## Crystals of space group I4/mmm: screening by maximum zone-centre phonon frequency without LO shift

Which of these 12 crystals of space group I4/mmm reaches a maximum zone-centre phonon frequency without LO shift of 218.4 cm⁻¹ within 20.0 cm⁻¹? Running them in turn with PBEsol in the unnamed code.

The table lists the volume per atom for each candidate. These values come from earlier calculations.

```
candidate,volume per atom (Å³)
WMo2,15.442
YSc4N5,11.844
Ba2SiO4,13.697
Al3W,14.908
NaLi4F5,9.140
CaC2,15.416
MnCo5Pd2,11.855
K2Na3Br5,29.994
CsCr2P2,22.263
GaNi4Sn2Sb,16.609
Nb2W2C3,11.772
InNi3,12.465
```

Earlier results on crystals of space group I4/mmm: as the volume per atom rises, the maximum zone-centre phonon frequency without LO shift mostly falls. A larger volume per atom usually means a lower maximum zone-centre phonon frequency without LO shift. This guides which candidate to try.

First candidate: WMo2. Maximum zone-centre phonon frequency without LO shift: 258.7 cm⁻¹. Too high. Next comes GaNi4Sn2Sb, whose volume per atom is larger at 16.609 Å³. Its result is 227.8 cm⁻¹. The crystal we looked for is found. The search ends.